## Which strain along [1-100] under uniaxial stress gives Al4Te2SeS (P3m1) the wanted density

Runs with PBE+D3(BJ) in VASP 6.6.1 determine at which strain along [1-100] under uniaxial stress the density of Al4Te2SeS (P3m1) equals 3.696 g/cm³, within 0.004 g/cm³. The search is limited to the settings -2, -1, 0, +1 and +2 %.

At -2 %, the first calculation yields 3.757 g/cm³. Because stretching a crystal usually lowers its density, a result that is too high points to 0 % as the next setting. That run gives 3.716 g/cm³. A straight line through the two latest results meets the target near +1.0 %, so the next run uses +1 % and returns 3.696 g/cm³. With the result inside the tolerance around the target of 3.696 g/cm³, the search finishes after three runs.